Finding the biaxial strain in the (001) plane that gives Ta2O5 (Pmm2) the wanted minimum direct gap

Let's find which biaxial strain in the (001) plane brings the minimum direct gap of Ta2O5 (Pmm2) to 3.253 eV, within 0.006 eV. The calculations use r2SCAN in VASP. The set of possible runs is limited to -3, -2, -1 and 0 %.

The first run, at -2 %, gives 3.235 eV.
We're below the target, and from one run we can't see which way to go. The next run, at -1 %, gives 3.194 eV.
We moved away from the target, so the next run is on the other side, at -3 %, giving 3.253 eV.
This result is within the tolerance, which ends the search.